The volume per atom of GeSnSeS (P2_1/m) is to reach 26.016 Å³ within 0.080 Å³. The biaxial strain in the (001) plane needed is found by calculations with rev-vdW-DF2 in CP2K. Of all settings, only -2, -1, 0, +1 and +2 % can be used for runs.

At −2 %: 24.428 Å³. It is known that stretching a crystal usually gives it more volume. With the value too low, this favours 0 %, which gives 25.214 Å³. By a straight line through the last two runs, the target lies at about +2.0 %. Run at +2 %, the nearest available: 25.979 Å³. That matches 26.016 Å³ within tolerance, and the search stops here, after three runs.